## Identification of a crystal with a given surface energy from among films with (0001) faces

Among 10 films with (0001) faces, one is sought whose surface energy equals 2.957 J/m² within 0.090 J/m². The candidates are calculated one after the other with PET-OMat-S+D3(BJ) in UPET 0.3.1. Earlier calculations provide the mean nearest-neighbour distance for every candidate, as shown below.

<table>
<tr><th>candidate</th><th>crystal structure</th><th>film</th><th>mean nearest-neighbour distance (Å)</th></tr>
<tr><td>Al2O3(0001)</td><td>R-3c</td><td>6.6 Å</td><td>1.79</td></tr>
<tr><td>B6As(0001)</td><td>R-3m</td><td>7.9 Å</td><td>1.74</td></tr>
<tr><td>Ge3N4(0001)</td><td>P6_3/m</td><td>4.6 Å</td><td>1.80</td></tr>
<tr><td>CaMg2Bi2(0001)</td><td>P-3m1</td><td>15.2 Å</td><td>2.94</td></tr>
<tr><td>Si3N4(0001)</td><td>P6_3/m</td><td>5.8 Å</td><td>1.67</td></tr>
<tr><td>Rh2O3(0001)</td><td>R-3c</td><td>4.7 Å</td><td>1.93</td></tr>
<tr><td>LaCl3(0001)</td><td>P6_3/m</td><td>4.4 Å</td><td>2.80</td></tr>
<tr><td>Sc2O3(0001)</td><td>P-3m1</td><td>11.1 Å</td><td>2.11</td></tr>
<tr><td>Gd2O3(0001)</td><td>P-3m1</td><td>5.8 Å</td><td>2.32</td></tr>
<tr><td>Lu2O3(0001)</td><td>P-3m1</td><td>5.8 Å</td><td>2.22</td></tr>
</table>

Among films with (0001) faces, the surface energy has in earlier results mostly fallen as the mean nearest-neighbour distance rises, and the search is guided accordingly.

The first candidate is Al2O3(0001), whose surface energy comes out as 1.958 J/m². The result lies below the target. The next choice is therefore Si3N4(0001), whose mean nearest-neighbour distance of 1.67 Å is smaller. Its result is 3.001 J/m². The result matches the target of 2.957 J/m² within the tolerance, so this crystal is the one looked for, found after two runs.